Selecting from crystals of two elements by minimum direct gap

Calculations with LDA in ABINIT 10.8.3, done for one candidate at a time, are used to find which of 12 crystals of two elements has a minimum direct gap of 5.9 eV, within 0.2 eV. With PBE+D3(BJ), the crystal structures had been relaxed prior to the calculations reported here. Already available for all candidates is the mean atomic mass, listed here.

| candidate | structure | mean atomic mass (u) |
|---|---|---|
| WS2 | R3m | 82.7 |
| PF5 | I4/m | 21.0 |
| AsF5 | I4/m | 28.3 |
| HgSe | P3_221 | 139.8 |
| Sb2S3 | P-3m1 | 67.9 |
| SiS2 | Ibam | 30.7 |
| BiF5 | I4/m | 50.7 |
| Al2S3 | P-3m1 | 30.0 |
| MgCl2 | R-3m | 31.7 |
| GaSe | R3m | 74.3 |
| WS2 | P6_3/mmc | 82.7 |
| SnS2 | P6_3mc | 60.9 |

Guiding the choice is a trend seen in earlier results for crystals of two elements: a higher mean atomic mass mostly goes with a smaller minimum direct gap. A first calculation, for GaSe, yields a minimum direct gap of 0.5 eV. This is too low, so a crystal with a lower mean atomic mass comes next: PF5, whose mean atomic mass is 21.0 u. It gives 5.8 eV. The target of 5.9 eV is met within the tolerance by this crystal, and no further candidates are needed.